**Finding the share of As replaced by P that gives Al4SbAs3 (Cm) a chosen density**

We want to know at which share of As replaced by P the density of Al4SbAs3 (Cm) comes to 3.48 g/cm³, allowing a deviation of 0.04 g/cm³. Calculations with PET-OMat-S in UPET give the answer. You may choose only among 0, 33.3, 66.7 and 100 %, since no other settings can be run.

At 0 %, the first run gives a value of 3.76 g/cm³. The first run was made at an extreme setting, and the result was above the target. This leaves settings on one side only. We therefore try 33.3 % next and obtain 3.50 g/cm³. Since this is close enough to 3.48 g/cm³, the search is complete.